The target is an in-plane stress of -8.06 GPa ± 0.80 GPa for ZrTiO4 (Cmmm). The biaxial strain in the (100) plane is varied, and each setting is evaluated with PBE in VASP. Of all conceivable settings, runs are possible only at -1.6, -0.8, +0.8 and +1.6 %.

The search was started at -0.8 %, where a value of -4.09 GPa was obtained. As the result is too high and more stretching needs more tensile stress, the search was moved accordingly. With -1.6 %, -8.51 GPa was obtained. This lies within the tolerance, and the search was completed. Interpolation between the runs indicates that exactly -8.06 GPa would be reached at about -1.519 %.